## Selecting from crystals of three elements by mean nearest-neighbour distance

The aim is to find, among 10 crystals of three elements, one with a mean nearest-neighbour distance of 2.5940 Å (tolerance 0.0300 Å). Candidates are calculated one by one using r2SCAN in GPAW 26.7.0. Each candidate's mean atomic mass, known in advance, is as follows.

```
candidate,mean atomic mass (u)
SrRu2O6 (P-31m),43
SrBi2Se6 (P-31m),109
MgZnSi (half-Heusler),39
In4Ni3Ag (Im-3m),93
ScNbO4 (P2/c),34
AlCoGe (P4/nmm),53
Al2TeS (P4/mmm),53
MnCo2Ge (Heusler),61
WMoSi4 (Cmmm),65
GaBP2 (P-4m2),36
```

Earlier results for crystals of three elements show that those with a higher mean atomic mass mostly have a larger mean nearest-neighbour distance, and this guided the choice of candidates. The search begins with In4Ni3Ag, whose mean nearest-neighbour distance comes out at 2.7628 Å. With the result too high, the next choice is WMoSi4, which has a lower mean atomic mass (65 u). The calculation gives 2.5911 Å. This crystal is therefore the one sought, and the search ends here.